# Screening of crystals of space group Amm2 for a chosen net spin moment per atom

Here the question is which of 10 crystals of space group Amm2 reaches a net spin moment per atom of 0.665 μB within 0.030 μB, answered by calculating one candidate at a time with PBEsol in VASP 6.6.1. The density of states near the Fermi level of each candidate, known from earlier calculations, is listed in the following table.

```
candidate   DOS within 0.2 eV of the Fermi level (states/eV per atom)
CoNi2Pd3                                                         1.48
Al3CoNiPt                                                        0.54
TiAlBi2O6                                                        0.36
MnWB2                                                            0.45
Co5PdSiGe2                                                       0.88
Fe2CoPd3                                                         1.00
In2Co3Ni                                                         1.35
TiNbAl3Co                                                        0.76
Mn3Ni2AgP3                                                       0.62
FePtB2                                                           0.45
```

Earlier results for crystals of space group Amm2 show that those with a higher density of states near the Fermi level mostly have a larger net spin moment per atom. This trend guided the choice of candidates.

First in line is CoNi2Pd3, yielding 0.737 μB. Too high. A crystal with a lower density of states near the Fermi level is chosen, In2Co3Ni (1.35 states/eV per atom), and gives 0.650 μB. This crystal is therefore the one sought, and the search ends here.